At which strain along [001] under uniaxial stress does the electronic permittivity of TiO2 (P4_2/mnm) reach 6.890, within 0.008? We answer this with r2SCAN calculations in the unnamed plane-wave code. We can only run the calculation at -2.4, -1.6, -0.8 and 0 %. No other settings are available.

At 0 %, the first run gives 6.997. The first run used the setting at one end of the range, and its result was too high. Only settings on one side remain. The next run uses -0.8 % and gives 6.953. By a straight line through the last two runs, the target lies near -1.95 %. The nearest setting is -1.6 %. It yields 6.911. Still not there. We continue in the same direction to -2.4 %, which gives 6.872. The search ends without a match. The settings -2.4 % and -1.6 % are next to each other, and 6.890 lies between their results. Both miss the tolerance. -2.4 % comes closest, at 6.872. Linear interpolation between the two gives about -2.03 %.

The next table gives every run from this text, from first to last.

```
strain (%),electronic relative permittivity
0,6.997
-0.8,6.953
-1.6,6.911
-2.4,6.872
```